# The band gap of crystals of three elements and the choice of a crystal

The search covers 16 crystals of three elements, with a band gap of 2.471 eV, within 0.200 eV, as the aim. One candidate at a time is calculated with PBEsol+D3(BJ) in PySCF 2.15.1. The crystal structures had been relaxed beforehand with PBEsol. For all candidates, the mean atomic mass is known in advance:

| candidate | mean atomic mass (u) |
|---|---|
| GaIn3P4 (P-43m) | 67.3 |
| CaZn2P2 (P-3m1) | 46.6 |
| AlGa2As3 (P3m1) | 65.2 |
| In2SbP (P3m1) | 95.6 |
| CaSb2O6 (P-31m) | 42.2 |
| Sr3TeO2 (P-3m1) | 70.4 |
| SnSiO4 (P2_1) | 35.1 |
| Si3PbC4 (P3m1) | 42.4 |
| LaAlO3 (cubic perovskite) | 42.8 |
| HgCdTe2 (P3m1) | 142.1 |
| Sr3SeO2 (P-3m1) | 62.3 |
| K4SeS (P4/mmm) | 44.6 |
| KBaF3 (cubic perovskite) | 46.7 |
| AlGa2Sb3 (P3m1) | 88.6 |
| Si3SnC4 (P3m1) | 31.4 |
| BaNaF3 (cubic perovskite) | 43.5 |

In crystals of three elements, as earlier results show, the band gap mostly falls as the mean atomic mass rises, being smaller where the mean atomic mass is higher, and the choice follows this.

The calculation for Sr3TeO2, taken first, yields 0.184 eV.

The result is too low, which points to a lower mean atomic mass. The next candidate is therefore SnSiO4, with a mean atomic mass of 35.1 u, and it gives 2.405 eV.

With this value inside the tolerance, the search is complete after two runs.